This section identifies which of 16 films that contain vanadium has a density of states near the Fermi level of 0.45 states/eV per atom, within 0.03 states/eV per atom. The density of states near the Fermi level is calculated for one candidate at a time with PBEsol in GPAW 26.7.0.

The mean nearest-neighbour distance of every candidate is known from earlier calculations and is given in the following table.

```
candidate       crystal structure                    film  mean nearest-neighbour distance (Å)
VWSi2Ge2(110)              P4/mmm                   9.1 Å                               2.5372
VAu4(110)                    I4/m                   4.5 Å                               2.7171
VGaC2(11-20)                 P3m1                   5.1 Å                               1.8756
V2Ga4In(100)                    –  9 Å, In at the surface                               2.6102
Ta4V2C3(10-10)                  –   8 Å, V at the surface                               2.0984
V3B4(100)                    Immm                   5.9 Å                               1.9304
VSiC2(11-20)                  R3m                   9.3 Å                               1.8641
VSi2(0001)                 P6_222                  16.9 Å                               2.4734
VMo2Si5Ge(010)                 Cm                   6.8 Å                               2.5412
VPt4Si2Ge(001)                  –   7 Å, V at the surface                               2.4062
TiVSi4(010)                  Amm2                   3.5 Å                               2.4512
ScVB2(100)                 Pmn2_1                   7.6 Å                               2.0008
VWGe4(110)                   C2/m                   9.1 Å                               2.6026
Ta3Nb2V(010)                    –  14 Å, V at the surface                               2.7125
VAlFeCo(110)                F-43m                   4.0 Å                               2.2778
V2Ga4Pb(100)                    –  9 Å, Pb at the surface                               2.5936
```

For films that contain vanadium, previous results show a higher density of states near the Fermi level in most cases where the mean nearest-neighbour distance is larger. This relation directs the search. VPt4Si2Ge(001) is taken first and gives 0.60 states/eV per atom. A result above the target calls for a crystal with a smaller mean nearest-neighbour distance. The next candidate, VAlFeCo(110) (2.2778 Å), gives 0.90 states/eV per atom. The calculation for VAlFeCo(110) contradicts the rule of thumb, moving the result away from the target. Other factors besides the mean nearest-neighbour distance play a role, and the search continues. A result above the target calls for a crystal with a smaller mean nearest-neighbour distance. The next candidate, VSiC2(11-20) (1.8641 Å), gives 0.45 states/eV per atom. This crystal is therefore the one sought, and the search ends.